Young's modulus as a criterion for choosing among crystals that contain platinum

Calculations with PET-OMat-S in UPET are made, one candidate after another, to find which of 12 crystals that contain platinum reaches a Young's modulus of 202.21 GPa within 7.00 GPa. Listed below is the formation energy of each candidate, as found in earlier calculations.

\begin{tabular}{lrr}
\hline
candidate & structure & formation energy (eV/atom) \\
\hline
Mn2Fe2Ni3Pt & Amm2 & -0.080 \\
Fe6CoPt & Amm2 & -0.053 \\
Al5Ni2PtRu2 & P4/mmm & -0.721 \\
Fe2PdPt & P4mm & -0.100 \\
FeNiPt2 & P2/m & -0.131 \\
Mn2Co5Pt & P4/mmm & 0.042 \\
FePtSiGe & P2\_1 & -0.280 \\
Mn3Ni8Pt & P4/mmm & -0.162 \\
FeNi4Pd2Pt & P4mm & -0.052 \\
Pt2SiGe & Pmma & -0.469 \\
CuPtIrRu & P4mm & -0.032 \\
ZrPtGe2 & Pmc2\_1 & -0.506 \\
\hline
\end{tabular}

Among crystals that contain platinum, a higher formation energy has generally gone together with a higher Young's modulus in earlier results, and the search makes use of this. The first candidate is Mn2Fe2Ni3Pt, for which the Young's modulus comes out as 164.40 GPa. Being too low, this result points to a crystal with a higher formation energy. The choice falls on Mn2Co5Pt (0.042 eV/atom), which yields 284.40 GPa. On a linear estimate from the two most recent results, the target corresponds to a formation energy near -0.042 eV/atom. The closest remaining candidate is FeNi4Pd2Pt, at -0.052 eV/atom. Its result is 199.67 GPa. Its value lies within the tolerance, and this crystal is accordingly the one that was sought. The search required three runs.